At which strain along [0001] under uniaxial stress does CrW3MoN5 (P3m1) have a transverse strain of 0.31 %, within 0.03 %? To find out, we run PBEsol calculations in VASP at several settings. Calculations are available only at -1, -0.5, +0.5 and +1 %, so the answer has to be chosen from among these settings.

The search opens with a run at -0.5 %, which gives 0.15 %. We know that a crystal that is stretched in one direction usually shrinks across it. With the value so far too low, this tells us to continue with -1 %, and that run yields 0.30 %. Since this lies within the tolerance of the target value, we stop here, having made two runs in total.